The objective was a mean nearest-neighbour distance of 2.87 Å (tolerance 0.01 Å) for Na2S (antifluorite), adjusted through the pressure. Runs were done in CP2K with PBE. No runs could be made outside the settings 0, 2, 4 and 8 GPa.

The search started at 2 GPa, which gave 2.81 Å.

Because pressure usually brings the atoms closer together, and because the value so far was too low, the search continued with 0 GPa. This run gave 2.87 Å. This satisfied the target value, 2.87 Å, within the tolerance. The search was stopped after two runs.